We look for a crystal with a defect formation energy of 3.82 eV, allowing 0.07 eV. There are 11 candidates, all selenium vacancies. The calculations use PBE+D3(BJ) in GPAW, one candidate at a time. Each candidate has a known maximum shift of a host atom from earlier calculations. See the table.

```
candidate  crystal structure                                       defect  max. shift of a host atom (Å)
W2Se3S                Pmn2_1   Se vacancy (site 3 of 3), cell of 23 atoms                          0.134
GaSe                   P-6m2   Se vacancy (site 1 of 2), cell of 31 atoms                          0.211
Ga4Se3S                 P3m1   Se vacancy (site 3 of 3), cell of 31 atoms                          0.224
Hf3Se2S4                P3m1   Se vacancy (site 1 of 2), cell of 35 atoms                          0.054
W3MoSe8                P-6m2   Se vacancy (site 2 of 4), cell of 35 atoms                          0.087
Bi4Se3                  R-3m   Se vacancy (3-fold site), cell of 27 atoms                          0.183
NbWSe4                 P-6m2  Se vacancy (next to 3 Nb), cell of 23 atoms                          0.286
Ga8Se7S                 P3m1   Se vacancy (site 3 of 7), cell of 47 atoms                          0.389
WMoTeSe3                P3m1   Se vacancy (site 6 of 6), cell of 35 atoms                          0.134
W3MoSe6S2               P3m1   Se vacancy (site 6 of 6), cell of 35 atoms                          0.089
Hf2TeSe2S               P3m1   Se vacancy (site 1 of 2), cell of 23 atoms                          0.039
```

Earlier results for selenium vacancies help here. In these, the defect formation energy is mostly lower when the maximum shift of a host atom is larger. Start with the Se vacancy in WMoTeSe3. The result is 3.24 eV. Below the target. The next candidate, the Se vacancy in Hf3Se2S4, has a smaller maximum shift of a host atom of 0.054 Å. It gives 3.71 eV. That is too low. So a crystal with a smaller maximum shift of a host atom is next: the Se vacancy in Hf2TeSe2S, with 0.039 Å. It gives 3.90 eV. Result: no crystal found. The runs so far and the search rule place the maximum shift of a host atom between 0.039 Å and 0.054 Å. No untried candidate lies in that range. The closest value came from the Se vacancy in Hf2TeSe2S, with 3.90 eV.